## Screening of phosphorus-doped crystals for a target change in volume per atom

Among 11 phosphorus-doped crystals, a crystal with a change in volume per atom of -1.97 % (tolerance 0.20 %) was sought. Each candidate was calculated in turn with r2SCAN+rVV10 in the unnamed plane-wave code.

The distance to the site's neighbours of each candidate was already known from earlier calculations and is listed below.

| candidate | crystal structure | defect | mean distance to neighbours (Å) |
|---|---|---|---|
| BaGeB2O6 | R-3 | P-doped, cell of 40 atoms | 1.88 |
| Nb2FePtSn2 | I-42d | P-doped, cell of 24 atoms | 2.77 |
| Si5Sn | P3m1 | P-doped, cell of 24 atoms | 2.45 |
| Co2B | I4/mcm | P-doped, cell of 24 atoms | 2.20 |
| TaMoSe4 | P-6m2 | P-doped, cell of 24 atoms | 2.40 |
| Ga4GeO8 | C2/m | P-doped, cell of 39 atoms | 2.29 |
| W2N3 | P6_3/mmc | P-doped, cell of 40 atoms | 2.46 |
| Ge2Sb2Te5 | P-3m1 | P-doped, cell of 36 atoms | 2.63 |
| CdSiN2 | Pna2_1 | P-doped, cell of 32 atoms | 2.16 |
| Bi4Te3 | R-3m | P-doped, cell of 28 atoms | 2.75 |
| Si2GeSnC2 | P3m1 | P-doped, cell of 36 atoms | 2.35 |

Among phosphorus-doped crystals, earlier data showed distance to the site's neighbours and change in volume per atom mostly moving in opposite directions: a larger distance to the site's neighbours usually meant a smaller change in volume per atom. Candidates were picked accordingly. The first candidate was P-doped TaMoSe4, with a change in volume per atom of -0.70 %. With the result too high, the search moved to a larger distance to the site's neighbours: P-doped Ge2Sb2Te5 (2.63 Å), which gave -0.51 %. P-doped Ge2Sb2Te5 did not follow the rule of thumb: its result moved away from the target. The distance to the site's neighbours alone was therefore not decisive, and further candidates were calculated. With the result too high, the search moved to a larger distance to the site's neighbours: P-doped Nb2FePtSn2 (2.77 Å), which gave -1.90 %. The result met the target of -1.97 % within the tolerance, so this was the crystal being sought.